Aim: among 12 crystals with the half-Heusler structure, find one with an elastic constant C11 of 364 GPa (tolerance 4 GPa). Each candidate is calculated in turn with HSE06, using VASP 6.6.1.

Mean nearest-neighbour distance for each candidate, from earlier calculations:

| candidate | mean nearest-neighbour distance (Å) |
|---|---|
| TaIrSn | 2.6735 |
| HfIrSb | 2.7146 |
| TiIrSb | 2.6438 |
| TaIrSi | 2.5548 |
| LiMgAs | 2.6667 |
| NbRuP | 2.5037 |
| NbCoSi | 2.4078 |
| ZrIrSb | 2.7285 |
| NbRuAs | 2.5535 |
| NbRuBi | 2.6980 |
| NbCoGe | 2.4403 |
| TaIrGe | 2.5852 |

For crystals with the half-Heusler structure, a larger mean nearest-neighbour distance has mostly gone with a lower elastic constant C11 in earlier results. This guides the choice here.

Started with TaIrGe. Its elastic constant C11 comes out at 312 GPa.

Going to a smaller mean nearest-neighbour distance because the value is too low: NbRuP, mean nearest-neighbour distance 2.5037 Å, result 312 GPa.

Too low, so next a crystal with a smaller mean nearest-neighbour distance: NbCoGe (mean nearest-neighbour distance 2.4403 Å), which gives 363 GPa.

This crystal meets the target of 364 GPa. Search ended after three runs.